**Target ionisation energy for GeSiC2 (I-42d): a scan over thickness of a hydrogen-capped film with (110) faces**

We seek the thickness of a hydrogen-capped film with (110) faces for which the ionisation energy of GeSiC2 (I-42d) equals 5.49 eV within 0.01 eV. The calculations are done with HSE06@PBE using GPAW. Before these calculations, all structures had been relaxed with PBE. The set of possible settings was limited to 6.4, 7.9, 9.5 and 11.1 Å.

The first run, at 11.1 Å, gives 5.37 eV. Since the first setting lies at one end of the range, a result that is too low leaves only one side open. The search moves to 9.5 Å. This run gives 5.39 eV.

The target has not yet been reached in this direction. We go on to 7.9 Å. The result is 5.42 eV. The last change helped but was not enough. The next setting is 6.4 Å, which gives 5.49 eV. The result is within the tolerance. No further runs are needed.